### Searching among point defects in crystals that contain magnesium for a crystal with a chosen maximum gap near the Fermi level

Among 13 point defects in crystals that contain magnesium, one with a maximum gap near the Fermi level of 0.42 eV within 0.10 eV is sought. The calculations use r2SCAN in the unnamed code, one candidate at a time. Earlier calculations already provide distance to the site's neighbours for all candidates, summarised in this table.

| candidate | crystal structure | defect | mean distance to neighbours (Å) |
|---|---|---|---|
| MgCd2Se3 | Cmc2_1 | In-doped, cell of 24 atoms | 2.7184 |
| Mg2ZnO3 | P-3m1 | Na-doped, cell of 24 atoms | 2.2262 |
| MgSiO3 | Cmcm | In-doped, cell of 60 atoms | 2.0788 |
| MgCd5Te6 | P3m1 | Zn-doped, cell of 36 atoms | 2.6775 |
| Mg3Zn2O5 | R-3m | Ga-doped, cell of 40 atoms | 2.0629 |
| MgSnAsP | I2_12_12_1 | Bi-doped, cell of 32 atoms | 2.7445 |
| MgTe | NiAs type | Se-doped, cell of 48 atoms | 2.8492 |
| MgZn5O6 | Cm | Ag-doped, cell of 36 atoms | 2.2150 |
| MgCr2O4 | I4_1/amd | N-doped, cell of 28 atoms | 1.9607 |
| Mg2Si2AsP3 | C2 | 6.67% S | 2.4585 |
| MgZn2O3 | I-4m2 | Y-doped, −2.4% biaxial strain in the (001) plane, cell of 30 atoms | 2.1323 |
| Mg2Mo3O8 | P6_3mc | In-doped, cell of 26 atoms | 2.1271 |
| Mg6Se5S | C2/m | Sb-doped, cell of 48 atoms | 2.8577 |

Guiding the choice is a rule from earlier results for point defects in crystals that contain magnesium: as distance to the site's neighbours rises, maximum gap near the Fermi level mostly falls.

The first candidate is Mg2Si2AsP3 with 6.67% S, with a maximum gap near the Fermi level of 1.59 eV. Too high. Next is Bi-doped MgSnAsP, whose distance to the site's neighbours of 2.7445 Å is larger, with a result of 0.42 eV. This crystal is the one that was looked for, and the search ends here.